We want to find the biaxial strain in the (10-10) plane that brings the strain normal to the plane of WMoN2 (P3m1) to 0.387 %, with a tolerance of 0.070 %, using PBE calculations in the unnamed code. The setting cannot be varied freely here, because results can be obtained at -1, -0.5, +0.5 and +1 % and at no other values.

The first run, at +0.5 %, gives -0.351 %.

At this stage the value is too low. It is known that a crystal that is stretched in a plane usually gets thinner across it, and so the setting -0.5 % should bring the value closer to the target. The run gives 0.364 %. The result lies within the tolerance, and the search for 0.387 % is complete after two runs.